Screening crystals that contain barium by Debye temperature

Here 13 crystals that contain barium are searched for a Debye temperature of 293.21 K, within 20.00 K, with one candidate at a time calculated by PBEsol in GPAW. For each candidate, earlier calculations give the volume per atom shown in the table.

| candidate | structure | volume per atom (Å³) |
|---|---|---|
| BaSrHfTiO6 | F-43m | 13.18 |
| BaClF | P4/nmm | 22.75 |
| BaSiO3 | cubic perovskite | 10.92 |
| Ba2AuPtAs2 | P-6m2 | 26.18 |
| BaTiO3 | cubic perovskite | 12.63 |
| Ba3Ge2 | P4_32_12 | 33.23 |
| BaNaVF6 | P312 | 16.38 |
| BaCa3 | Fm-3m | 44.05 |
| Ba2TiPbO6 | Fm-3m | 14.00 |
| BaSi2 | P6/mmm | 24.34 |
| Ba2BiPO6 | Fm-3m | 13.49 |
| Ba3GeS4 | Pm-3m | 29.49 |
| BaTiO3 | R3m | 12.80 |

Earlier results for crystals that contain barium show that those with a larger volume per atom mostly have a lower Debye temperature, which guides the choice among these candidates. The search starts with Ba2TiPbO6, which gives 470.69 K. With the result above the target, BaSi2 is chosen for its larger volume per atom of 24.34 Å³. It gives 292.49 K. The crystal thus meets the target within the tolerance, and the search ended.